I want to find the biaxial strain in the (100) plane at which the mean nearest-neighbour distance of B2AsN (P-4m2) reaches 1.796 Å, within 0.001 Å, using r2SCAN calculations in GPAW 26.7.0. For this, I am restricted to runs at -1, 0, +1 and +2 %.

Starting at 0 %, I get 1.783 Å. Result is too low. From physics, stretching a crystal usually moves its atoms apart. Next I ran +1 %, and it gave 1.789 Å. By a straight line through the last two results, the target lies at about +2.2 %. I ran the nearest setting, +2 %, and got 1.796 Å. Good enough: the result is within tolerance, and I made three runs in total.